Among 10 crystals that contain magnesium, one with a shear modulus of 22 GPa, within 2 GPa, was sought by calculating candidates in sequence with MACE 0.3.16 and MACE-MPA-0.

The table below lists the mean nearest-neighbour distance of each candidate, taken from earlier calculations.

| candidate | structure | mean nearest-neighbour distance (Å) |
|---|---|---|
| Mg3CdSn2O8 | Imm2 | 2.0777 |
| MgMoPb2O6 | C2/m | 2.0966 |
| MgCdCoO3 | P3m1 | 2.0307 |
| Li2LuMg | Heusler | 3.0686 |
| Mg3Ni3As4 | P-43m | 2.4620 |
| Mg4SiGeO8 | P3m1 | 1.8238 |
| Mg3ZnO4 | Cmmm | 2.1233 |
| MgCd4O5 | R-3m | 2.3202 |
| Ca5MgSe6 | Cm | 2.7529 |
| LaMg2SbO6 | R-3 | 2.0693 |

The choice was guided by earlier results for crystals that contain magnesium, in which a larger mean nearest-neighbour distance mostly came with a lower shear modulus. I began with LaMg2SbO6, which gave 74 GPa. As the result was above the target, the next candidate needed a larger mean nearest-neighbour distance. Ca5MgSe6, with 2.7529 Å, gave 6 GPa. I estimated the required mean nearest-neighbour distance at about 2.5921 Å with a straight line through the last two points. Mg3Ni3As4, at 2.4620 Å, was the closest match left and gave 21 GPa. This crystal is the one that was sought, and the search ended after three runs.